## A target minimum direct gap among crystals that contain tungsten

We search among 11 crystals that contain tungsten for one with a minimum direct gap of 1.40 eV within 0.04 eV, computing one candidate at a time with r2SCAN+rVV10 in VASP 6.6.1. For each candidate, the formation energy is known from earlier calculations. The table lists these values.

| candidate | structure | formation energy (eV/atom) |
|---|---|---|
| W3MoSe8 | P-6m2 | -0.6428 |
| W4TeSe5S2 | P3m1 | -0.5986 |
| WMoTeSe3 | Cm | -0.5433 |
| WMo3Se8 | Imm2 | -0.7163 |
| WMo3O8 | Pmm2 | -2.0995 |
| HfWO5 | I4mm | -2.7789 |
| WMo3S8 | Imm2 | -1.0396 |
| WMo3Te8 | Imm2 | -0.2478 |
| W2MoS6 | P3m1 | -1.0033 |
| WSe2 | P6_3/mmc | -0.6068 |
| WMoO6 | Pmn2_1 | -2.1841 |

Among crystals that contain tungsten, a higher formation energy has mostly gone together with a smaller minimum direct gap in earlier results, and the search makes use of this.

Candidate one is WMo3Te8, which yields 1.03 eV.

Too low. Next comes WMo3Se8, with a lower formation energy of -0.7163 eV/atom. We obtain 1.38 eV.

This crystal matches the target of 1.40 eV, and the search stops after two runs.